Finding the share of Ti replaced by Hf that gives Ti3Nb2C2N3 (Imm2) a chosen lattice parameter a

The aim is to find the share of Ti replaced by Hf at which Ti3Nb2C2N3 (Imm2) has a lattice parameter a of 3.073 Å, within 0.006 Å. The runs use r2SCAN in VASP. Runs can be made at 0, 33.3, 66.7 and 100 % only.

The search starts at 100 %. This gives 3.194 Å.

A result that is too high at an extreme setting leaves settings on one side only. The search therefore continued with 66.7 %. This run gave 3.159 Å.

The value moved toward the target but did not reach it. So 33.3 % is tried next. It gives 3.111 Å.

The last two runs define a straight line. It meets the target at about 7 %. The next run is at 0 %, the nearest setting. The result is 3.071 Å.

The value is within the tolerance of the target, so the search stopped.

The table below lists all runs described above, in the order in which they were made.

```
share replaced (%)	a (Å)
100	3.194
66.7	3.159
33.3	3.111
0	3.071
```